### Finding the biaxial strain in the (10-10) plane that gives Al2GaInO6 (R3) a chosen density

Using LDA in CP2K 2026.2, we vary the biaxial strain in the (10-10) plane for Al2GaInO6 (R3) until its density comes to 5.871 g/cm³, within 0.010 g/cm³. The set of possible settings is limited to -3.6, -2.4, -1.2 and 0 %.

Our first run is at 0 %. It yields 5.787 g/cm³. Because stretching a crystal usually lowers its density, a value that is too low calls for -1.2 % next. This run gives 5.875 g/cm³. That is within the tolerance, which ends the search after two runs. Between the runs, exactly 5.871 g/cm³ is reached at about -1.15 %, by interpolation.